**A target formation energy among crystals of space group R3m that contain selenium**

Target: a formation energy of -1.085 eV/atom, within 0.020 eV/atom, among 11 crystals of space group R3m that contain selenium. Candidates are computed in turn with PBEsol in VASP.

Below, the mean atomic mass of each candidate, known in advance.

```
candidate,mean atomic mass (u)
Zn3Cd2Te2Se3,91
Mg3Hg2SeS4,68
TlBiTeSe,155
Zn2Cd2TeSe2S,84
SnPb3Se4,132
Zn7Se3S4,59
Lu4TeSeC2,116
Cd4HgSe5,105
Zn4HgSe2S3,72
ScAgSe2,78
Mg4TeSe3,58
```

For crystals of space group R3m that contain selenium, earlier results suggest that the formation energy is mostly higher where the mean atomic mass is higher, so the choice follows the mean atomic mass.

1. First candidate: Zn4HgSe2S3, with a formation energy of -0.612 eV/atom.
2. The result is too high. Next comes Mg4TeSe3, whose mean atomic mass is lower (58 u). It gives -1.100 eV/atom.

That matches the target of -1.085 eV/atom, so this is the crystal sought, found after two runs.